**GaAlN2 (P-4m2): solving for the share of N replaced by Si that yields a given lattice parameter c**

This search looks for the share of N replaced by Si that brings the lattice parameter c of GaAlN2 (P-4m2) to 4.814 Å within 0.020 Å, using VASP with PBE. Only the following settings are available for runs: 0, 6.25, 12.5 and 25 %.

To begin, we calculate at 6.25 %. The result is 4.556 Å. This is too low. To find out which way the value moves, we make a second run at 0 % and get 4.462 Å. The last two results, joined by a straight line, point to about 23.4 %. Running at the nearest available setting, 25 %, gives 4.814 Å. The result falls within the tolerance, which completes the search.